Which of these 12 crystals of 5 elements has a formation energy of −0.19 eV/atom, within 0.03 eV/atom? We find out by calculating one candidate after another with PBEsol in Quantum ESPRESSO.

For every candidate, the volume per atom is available from earlier calculations. They are listed below.

```
candidate      structure  volume per atom (Å³)
ZnAg2GeTe2Se2         P1                  26.8
TaNb2SbC2S2       Pmn2_1                  14.3
Sr2CaMgCu4As4       C2/m                  19.7
SnH5CBr3N2          Amm2                  17.4
Ta2VWSi6Ge2         I4mm                  14.1
In4Cu2AsPSe4        C222                  24.9
MgZnCd2As2I2          Pm                  31.3
HfTiSiGeO8         I-4m2                  10.6
Ga6Cu2AsP3Te4       Fmm2                  23.6
Sc2AlGa3P3N3          Cm                  15.9
Al2B2AsPN2          P3m1                  11.9
ZnCdCu4Ge2Se8       Amm2                  22.0
```

The choice is guided by earlier results for crystals of 5 elements, in which a larger volume per atom mostly meant a higher formation energy.

ZnCdCu4Ge2Se8 first. Its formation energy is −0.32 eV/atom. Below target. Next is Ga6Cu2AsP3Te4, with a larger volume per atom of 23.6 Å³. Result: −0.27 eV/atom. On a straight line through the last two points, the target needs a volume per atom of roughly 26.2 Å³. Nearest among those left: ZnAg2GeTe2Se2, at 26.8 Å³. It gives −0.19 eV/atom. So this is the crystal we were looking for.